# Setting the mean nearest-neighbour distance of W4Se3S5 (Pm) by biaxial strain in the (001) plane

Target: a mean nearest-neighbour distance of 2.4505 Å for W4Se3S5 (Pm), to within 0.0009 Å, by varying the biaxial strain in the (001) plane. Calculations were done with PBE+D3(BJ) in GPAW 26.7.0. Calculations can only be run at the following settings: 0, +1, +2 and +3 %.

The first run, at 0 %, gives 2.4378 Å.

So far the result is too low, and stretching a crystal usually moves its atoms apart. That points to +2 %, which gives 2.4499 Å. This is close enough to 2.4505 Å, and the search ends after two runs.